Picking a candidate from films with (100) faces that contain oxygen with a given electron affinity

To find which of 14 films with (100) faces that contain oxygen has an electron affinity of 3.7 eV within 0.1 eV, I calculated the electron affinity for one candidate at a time with PBE in SIESTA 5.4.2.

Previous calculations have already provided the band gap of all candidates, as shown here:

<table>
<tr><th>candidate</th><th>crystal structure</th><th>film</th><th>band gap (eV)</th></tr>
<tr><td>HfWO4(100)</td><td>Pmn2_1</td><td>6.1 Å</td><td>0.251</td></tr>
<tr><td>ZrO2(100)</td><td>P4_2/mnm</td><td>12.3 Å</td><td>3.553</td></tr>
<tr><td>HfO2(100)</td><td>–</td><td>10 Å, O at the surface</td><td>4.081</td></tr>
<tr><td>MgZn3Cd2O6(100)</td><td>C2</td><td>5.1 Å</td><td>1.407</td></tr>
<tr><td>TiNbO4(100)</td><td>P-42_1m</td><td>9.5 Å</td><td>0.155</td></tr>
<tr><td>BaTa2O6(100)</td><td>Pbam</td><td>6.1 Å</td><td>2.685</td></tr>
<tr><td>CsNa2BO3(100)</td><td>Pmmn</td><td>14.7 Å</td><td>2.112</td></tr>
<tr><td>WO3(100)</td><td>P4/ncc</td><td>10.7 Å</td><td>1.352</td></tr>
<tr><td>Zr3Hf2O10(100)</td><td>–</td><td>9 Å, Hf at the surface</td><td>3.110</td></tr>
<tr><td>Zr2SiSnO8(100)</td><td>I-4m2</td><td>3.4 Å</td><td>2.318</td></tr>
<tr><td>MgZn2O3(100)</td><td>C2</td><td>4.8 Å</td><td>2.008</td></tr>
<tr><td>ScAlO3(100)</td><td>C2/m</td><td>12.5 Å</td><td>4.140</td></tr>
<tr><td>SrTiO3(100)</td><td>I4/mcm</td><td>8.3 Å</td><td>2.367</td></tr>
<tr><td>SrHfO3(100)</td><td>I4/mcm</td><td>11.6 Å</td><td>3.910</td></tr>
</table>

A rule of thumb from earlier work on films with (100) faces that contain oxygen: where the band gap is larger, the electron affinity is mostly smaller. This guides the choice here.

1. The first candidate is WO3(100), and its electron affinity comes out at 7.1 eV.
2. The result is above the target, so I moved to a crystal with a larger band gap, namely HfO2(100) (4.081 eV). That gives 2.7 eV.
3. The linear estimate through the last two runs is a band gap near 3.461 eV. The best match left is ZrO2(100), with 3.553 eV, giving 3.7 eV.

So this crystal is the one, found after three runs.